The maximum zone-centre phonon frequency without LO shift of MoSeS (P-6m2) depends on the biaxial strain in the (0001) plane. Using PBE+D3(BJ) in VASP 6.6.1, we search for the setting that brings it to 457.2 cm⁻¹, within 0.7 cm⁻¹. Only the settings -0.75, 0, +0.75 and +1.5 % can be used in the calculations.

We begin at 0 % and obtain 455.5 cm⁻¹. The result falls short of the target. With only one run, the direction is not yet known, so +1.5 % is tried next, giving 447.5 cm⁻¹. The value has moved the wrong way. Going to the other side, the run at -0.75 % gives 459.1 cm⁻¹. Since -0.75 % and 0 % are neighbouring settings whose results bracket the target of 457.2 cm⁻¹, and neither result is within the tolerance, no available setting satisfies the condition. The nearest result is 455.5 cm⁻¹, obtained with 0 %. By linear interpolation the target corresponds to about -0.35 %.